Calculations with GFN1-xTB, run in tblite, can tell us at which strain along [110] under uniaxial stress the minimum direct gap of Cu2HgI4 (I-42m) comes to 2.902 eV, within a tolerance of 0.010 eV. It helps to keep in mind that the calculations cover just -2.4, -1.2, 0, +1.2 and +2.4 %, and nothing beyond these settings.

A first calculation at 0 % yields 2.874 eV.

Since the result lies below the target and one run says nothing about the trend, a second run follows at +1.2 %. The result is 2.926 eV.

Two adjacent settings, 0 % and +1.2 %, produce results on opposite sides of 2.902 eV, but both are too far from it to count. The search therefore finds no suitable setting. The closest result belongs to +1.2 %, at 2.926 eV, and linear interpolation between the two puts the target near +0.6 %.